Hunting through films that contain ruthenium for a target surface energy

My aim was a crystal with a surface energy of 0.48 J/m², within 0.05 J/m², chosen from 14 films that contain ruthenium. I calculated each candidate's surface energy in turn with PBE in the unnamed plane-wave code.

Before choosing, it helps to look at the mean nearest-neighbour distance of the candidates, which earlier calculations have already supplied. The table below gathers them.

| candidate | crystal structure | film | mean nearest-neighbour distance (Å) |
|---|---|---|---|
| Ti3Ta3Cu2Ru4(10-10) | P-3m1 | 3.8 Å | 2.4740 |
| CoNiRuGe6(11-20) | P3m1 | 4.1 Å | 2.4104 |
| Al6CoNi3Ru2(010) | Cmmm | 6.2 Å | 2.4827 |
| NiRu2Si6(100) | Immm | 5.8 Å | 2.3592 |
| RuWO4(100) | Cmmm | 10.2 Å | 1.9283 |
| RuSi(001) | P2_13 | 7.1 Å | 2.4250 |
| NbRuSb(110) | half-Heusler | 10.9 Å | 2.5886 |
| VRuN(100) | I-4m2 | 10.1 Å | 2.0023 |
| Sr2HfRuO6(100) | I4/m | 5.7 Å | 2.0423 |
| RuMo(110) | CsCl type | 6.6 Å | 2.6234 |
| AlRu(110) | CsCl type | 6.4 Å | 2.5810 |
| TiRuO4(010) | Cmmm | 13.3 Å | 1.9203 |
| IrRu2(100) | Immm | 8.1 Å | 2.5817 |
| NiRuSiSn(100) | Pmn2_1 | 5.5 Å | 2.3582 |

In earlier results for films that contain ruthenium, a larger mean nearest-neighbour distance is mostly paired with a higher surface energy. I used that pattern to decide which candidate to try. I began with AlRu(110) and got 2.23 J/m². The result is above the target, so I picked TiRuO4(010), whose mean nearest-neighbour distance is smaller at 1.9203 Å. It gives 0.49 J/m². That meets the target of 0.48 J/m², so this crystal is the one.